The target is a change in volume per atom of 1.8 %, with a tolerance of 0.1 %. We compute candidates from 12 point defects in crystals that contain selenium one after the other, using PBE+D3(BJ) in CP2K. Earlier calculations give the distance to the site's neighbours for every candidate, as the following table shows.

```
candidate    crystal structure                                          defect  mean distance to neighbours (Å)
Zn4Se3S                     Cm                                        8.33% As                             2.41
ZnCd2Hg3Se6                 Cm                                        8.33% Cl                             2.94
Sb4Te5Se                  R-3m                      Pb-doped, cell of 30 atoms                             3.11
GaInSe2                    R3m  25% Pb, +2% biaxial strain in the (0001) plane                             2.85
RbSr3AsSe2              P4/mmm                      Sn-doped, cell of 28 atoms                             3.34
Bi4SeS                   P-3m1                      Te-doped, cell of 36 atoms                             3.12
CuSe2                     Pa-3                                         6.25% S                             2.42
Cd2TeSe                   P3m1                       S-doped, cell of 36 atoms                             2.60
Cd4Te3Se                   R3m                       P-doped, cell of 32 atoms                             2.53
BiSbSe3                   Pnma                                          25% Sn                             3.01
Sn3SeS5                   P3m1                      Br-doped, cell of 36 atoms                             2.89
HgCdSe2                   P3m1                                          25% In                             2.69
```

The choice follows a trend seen in earlier results for point defects in crystals that contain selenium. Those with a larger distance to the site's neighbours mostly also have a larger change in volume per atom.

The search opens with GaInSe2 with 25% Pb. Its change in volume per atom is 1.6 %. Too low. Next comes Br-doped Sn3SeS5, with a larger distance to the site's neighbours of 2.89 Å. We obtain 1.4 %. The rule of thumb fails for Br-doped Sn3SeS5, so more than the distance to the site's neighbours matters here. We go on with the search. To raise the result, we pick BiSbSe3 with 25% Sn, whose distance to the site's neighbours is larger at 3.01 Å. The calculation gives −0.7 %. For BiSbSe3 with 25% Sn the value moves the wrong way. The distance to the site's neighbours guides the search only in part, and we continue. Since the result is too low, we go to a larger distance to the site's neighbours: Sn-doped RbSr3AsSe2, at 3.34 Å, gives 1.9 %. That is within the tolerance, so the search has found its crystal.